The aim here is to find the pressure at which the maximum zone-centre phonon frequency without LO shift of PtSn (NiAs type) reaches 212.02 cm⁻¹, within 0.70 cm⁻¹. Calculations with LDA in Quantum ESPRESSO provide the answer. Runs are available at 0, 2, 4 and 6 GPa and at no other settings.

The first run, at 0 GPa, gives 197.35 cm⁻¹. Since the opening run was already at an extreme setting and fell short, the search could only move in one direction from there. It turned next to 4 GPa, which yields 207.06 cm⁻¹.

A linear estimate from the last two runs points to roughly 6.0 GPa, so the next run uses the nearest available setting, 6 GPa, and yields 211.74 cm⁻¹. The result sits close enough to the target to count as a hit, and the search finishes after three runs.

For reference, all of these runs are collected here in the sequence in which they were made.

| pressure (GPa) | max. phonon at Γ, no LO shift (cm⁻¹) |
|---|---|
| 0 | 197.35 |
| 4 | 207.06 |
| 6 | 211.74 |